# Which of the crystals of space group C222 has the wanted effective electron mass

Which of 11 crystals of space group C222 has an effective electron mass of 0.16 mₑ, within 0.03 mₑ? The effective electron mass is calculated for one candidate at a time with PBEsol in VASP 6.6.1. Earlier calculations give the band gap of each candidate:

```
candidate	band gap (eV)
Al3SbAs2	0.813
AlGaIn4As2P4	0.636
Al3AsP2	1.213
GeC2O6	4.284
Zr2TiSnO8	3.212
Hf2CO6	4.386
Al2Ga4P3N3	0.917
Si2CO6	5.872
Zr3TiO8	2.951
Al6AsP5	1.322
Rb3Ga4TlTe4Se4	1.237
```

Earlier results for crystals of space group C222 show that those with a larger band gap mostly have a larger effective electron mass. This guides the choice among the candidates. First comes Si2CO6, whose effective electron mass is 0.54 mₑ. This is too high, so a crystal with a smaller band gap is next: Hf2CO6, with 4.386 eV. It gives 0.59 mₑ. Contrary to the expectation from its band gap, Hf2CO6 is further from the target. We continue with this in mind. Since the value exceeds the target, Zr3TiO8 follows, with a smaller band gap of 2.951 eV. It yields 0.79 mₑ. Against the rule of thumb, Zr3TiO8 lies further from the target. Other factors than the band gap play a part, and we go on. Since the value exceeds the target, Al6AsP5 follows, with a smaller band gap of 1.322 eV. It yields 0.31 mₑ. The last two results, joined by a straight line, reach the target at a band gap of about 0.813 eV. Next comes Al3SbAs2, the closest left at 0.813 eV, which gives 0.15 mₑ. This result lies within the tolerance, which identifies the crystal being searched for.